# Effect of pressure on the volume per atom of ZrO2 (P4_2/nmc)

At which pressure does the volume per atom of ZrO2 (P4_2/nmc) reach 10.2 Å³, within 0.1 Å³? Calculations with PBEsol in VASP answer this. The data set covers 0, 5, 10, 15 and 20 GPa and no other settings.

At 0 GPa, the first run gives 11.1 Å³. Because pressure lowers the volume per atom, a value that is too high calls for a move to 5 GPa. The run with 5 GPa gives 10.8 Å³. A linear estimate places the target at about 15.0 GPa. So the next run is at 15 GPa, which gives 10.4 Å³. Drawing a straight line through the last two results puts the target near 20.0 GPa. The closest setting we can use is 20 GPa. The result is 10.2 Å³. The target is met at 20 GPa, with 10.2 Å³, after four runs.